We seek the share of K replaced by Rb for which the transverse speed of sound of KH (rock salt) equals 1.94 km/s within 0.04 km/s. The calculations are done with PBEsol using VASP 6.6.1. Only the settings 0, 25, 50, 75 and 100 % were available for the runs.

A first calculation at 100 % returns 1.82 km/s. Since the first setting lies at one end of the range, a result that is too low leaves only one side open. The search moves to 75 %. This run gives 1.96 km/s. The tolerance is met, and the search stops after two runs.